Goal: among 9 crystals of space group R3m, find one whose band gap is 1.120 eV within 0.100 eV. Calculations use HSE06 in VASP, one crystal at a time. The structures were relaxed beforehand with r2SCAN.

The mean atomic mass of each candidate is already known:

```
candidate  mean atomic mass (u)
MgZn3SeS3                 49.45
AlInAs2                   72.91
AlGaAsP                   50.65
AlGaSbAs                  73.35
Mg2Zn5O7                  34.82
Ga2AsP                    61.34
CsBrO3                    52.16
CuGeAsSe                  72.52
In5SbP2N2                 78.58
```

For crystals of space group R3m, those with a higher mean atomic mass mostly have a smaller band gap. We use this to choose the next candidate.

The first candidate is In5SbP2N2. Its band gap comes out as 0.000 eV. Since the result is too low, the next candidate has a lower mean atomic mass: AlInAs2, at 72.91 u, giving 1.371 eV. A line through the last two points suggests a mean atomic mass of roughly 73.95 u. Among those left, AlGaSbAs is closest at 73.35 u and gives 0.174 eV. Across three runs, the search did not reach its goal. The data and the guiding rule place the wanted mean atomic mass between 72.91 u and 73.35 u. There is no untried candidate in that interval. The nearest value was 1.371 eV, for AlInAs2.